To find a crystal among 11 crystals that contain zinc with an elastic constant C12 of 48.3 GPa (within 3.0 GPa), I calculated candidates one at a time using PET-OMat-S in UPET. Here is the formation energy for each candidate, taken from earlier calculations:

```
candidate,formation energy (eV/atom)
Li2Zn (P6/mmm),-0.1445
ZnGeN2 (P3m1),-0.0654
Zn5Cd2Te6S (R3m),-0.4648
Nb6ZnNi (Pm-3),-0.0304
MgZn2SbP (P4mm),-0.0821
Mn2ZnNi (P4/mmm),-0.0135
ZnRuP2 (R3m),-0.0680
Cs3K3ZnSe4 (P6_3mc),-1.0582
Zn3PtTeSe3 (P4/mmm),-0.2780
MgZn2Se2S (P-3m1),-0.6818
ZnCdHgS3 (P3m1),-0.4996
```

Going by earlier results for crystals that contain zinc, those with a higher formation energy mostly have a higher elastic constant C12. This guides which one to try.

First up is ZnRuP2, which gives 103.8 GPa. Too high. Moving to a lower formation energy, the next candidate is ZnCdHgS3 at -0.4996 eV/atom, giving 38.4 GPa. Based on a straight line through the previous two results, a formation energy of about -0.4343 eV/atom should do it. That makes Zn5Cd2Te6S (-0.4648 eV/atom) the best choice left, and it gives 28.1 GPa. Against expectation, Zn5Cd2Te6S lands further from the target, which shows that formation energy isn't the only factor. With the last result too low, Zn3PtTeSe3 follows (formation energy -0.2780 eV/atom, which is higher), and it gives 47.4 GPa. With that, the search is over, since this crystal meets the target within tolerance.